Calculations with r2SCAN in the unnamed plane-wave code, one candidate at a time, are to find which of 13 crystals that contain arsenic has a density of 8.2 g/cm³ within 0.2 g/cm³. Already known for each candidate is the mean atomic mass, listed as follows.

| candidate | mean atomic mass (u) |
|---|---|
| AlGaInAs3 (C222_1) | 72.7 |
| Ga3AsP2 (P-4m2) | 57.7 |
| NbMoAs4 (P2/c) | 81.4 |
| GaIn6As7 (R3m) | 91.6 |
| Al3Ga3As4P2 (P1) | 54.3 |
| Li2AsCl (P-6m2) | 31.1 |
| Sc2Al2As3N (I4/mmm) | 47.8 |
| Ga4SbAs2P (Pmm2) | 72.7 |
| TaMoAs4 (P2/m) | 96.1 |
| Ga2AsP (Cm) | 61.3 |
| LaPd2AsP (I4mm) | 91.5 |
| Al2In3SbAs4 (Cm) | 82.0 |
| Na2ZnHgAs2 (P-4m2) | 77.0 |

Among crystals that contain arsenic, a higher mean atomic mass has mostly come with a higher density in earlier results, which guides the selection.

For Ga3AsP2, the first candidate, the density comes out as 4.6 g/cm³. The result is too low, which points to a higher mean atomic mass. The next candidate is therefore TaMoAs4, with a mean atomic mass of 96.1 u, and it gives 9.1 g/cm³. Drawn through the last two results, a straight line meets the target at a mean atomic mass of about 88.4 u. Nearest among those left is LaPd2AsP, at 91.5 u. It yields 8.2 g/cm³. The result meets the target of 8.2 g/cm³ within the tolerance, so this is the crystal sought.